Among 16 sheets that contain bromine, we look for one whose ionisation energy is 5.78 eV, to within 0.09 eV. Each candidate is calculated separately with HSE06@PBE, using GPAW. The crystal structures were not relaxed with the same method. That step had already been done with r2SCAN+D3(BJ).

The following table gives the band gap for each candidate, as obtained in earlier calculations.

```
candidate,form,band gap (eV)
BiBrO,3 layers,3.100
CdGeBr6,single layer,2.610
ZrBrN,2 layers,3.135
NbSeSBr2,2 layers,1.910
Nb2SeS3Br4,single layer,2.289
Mg4I5Br3,2 layers,4.685
AuBr,4 layers,2.510
NbS2Br2,2 layers,2.470
ZrPbBr6,3 layers,3.922
IrBr3,single layer,3.114
MoTe4Br,2 layers,1.398
Cd3Br4Cl2,2 layers,4.340
CdBr2,2 layers,4.175
BiBr3,2 layers,3.651
InBr3,2 layers,3.934
Bi2BrClO2,2 layers,3.333
```

Among sheets that contain bromine, a larger band gap has mostly gone together with a higher ionisation energy in earlier results. This helps us decide which candidate to try next. Our starting candidate is Cd3Br4Cl2. Its ionisation energy turns out to be 8.12 eV. We are above the target, and a crystal with a smaller band gap comes next: Nb2SeS3Br4, at 2.289 eV. Its result is 5.90 eV. The last two results give a linear estimate. The target should lie at a band gap of about 2.178 eV. Among those left, NbSeSBr2 is closest at 1.910 eV. It yields 5.77 eV. With this, the target of 5.78 eV is met, and the search among the crystals ends.